Using PBEsol in SIESTA 5.4.2, we search for the strain along [0001] under uniaxial stress at which the uniaxial stress of YCuO2 (P6_3/mmc) comes to -1.6 GPa, allowing a deviation of 0.3 GPa. The calculations cover only the settings -1.6, -0.8, +0.8 and +1.6 %.

The first run, at +1.6 %, gives 3.3 GPa.

So far the value is too high. Given that more stretching needs more tensile stress, the search turns to -0.8 %, where the calculation yields -1.7 GPa. The value falls within the tolerance, which concludes the search.